Calculations with r2SCAN in VASP 6.6.1 are used to search 14 crystals that contain oxygen for one whose density comes to 4.8 g/cm³, allowing a deviation of 0.2 g/cm³, with one candidate calculated at a time.

The table below lists the candidates together with their mean atomic mass, which is already known.

```
candidate           mean atomic mass (u)
Sc2TiInO6 (R3)                     34.86
La2PdO4 (I4/mmm)                   64.03
BaNaTiBiO6 (F-43m)                 51.32
ZrSi2Ge4SnO16 (Cm)                 33.86
La4PdO8 (Cmmm)                     60.77
TlAgO2 (R-3m)                      86.06
TiTaO4 (Cmmm)                      48.80
SrGaBO4 (Pnma)                     33.16
ZrSeO (P4/nmm)                     62.06
Pb2CBr2O3 (P4/mbm)                 79.28
PtO2 (Pnnm)                        75.69
Lu2Y2S5O (C2)                      70.41
ZnCuSn2O6 (R3)                     46.23
Hf2SnPbO6 (Amm2)                   77.89
```

Earlier results for crystals that contain oxygen show that those with a higher mean atomic mass mostly have a higher density, and this trend guides the choice of candidates.

The first crystal calculated is La2PdO4, which gives 7.2 g/cm³. With the value too high, the next choice is ZnCuSn2O6, which has a lower mean atomic mass of 46.23 u and gives 6.8 g/cm³. Because the value exceeds the target, ZrSi2Ge4SnO16 is tried next, since its mean atomic mass of 33.86 u is lower. It returns 5.8 g/cm³. The result is too high, so a candidate with a lower mean atomic mass is needed, and SrGaBO4, at 33.16 u, gives 4.7 g/cm³. With this result, the crystal in question is identified as the one that was sought, after four runs in total.